Our target is a band gap of 1.439 eV for WMoO6 (single layer), with a tolerance of 0.040 eV. The setting we vary is the strain along the line at right angles to a shortest lattice vector under uniaxial stress, and each run uses PBE in GPAW. Runs are limited to -2, -1, 0, +1 and +2 %, and no other setting can be chosen.

We start at -1 % and obtain 0.994 eV. That falls short of the target. To learn which way to move, we run a second calculation at -2 % and obtain 0.755 eV. A straight line through the last two runs reaches the target at about +0.9 %. The nearest setting available is +1 %, which gives 1.418 eV. This meets the target within the tolerance, and the search is complete after three runs.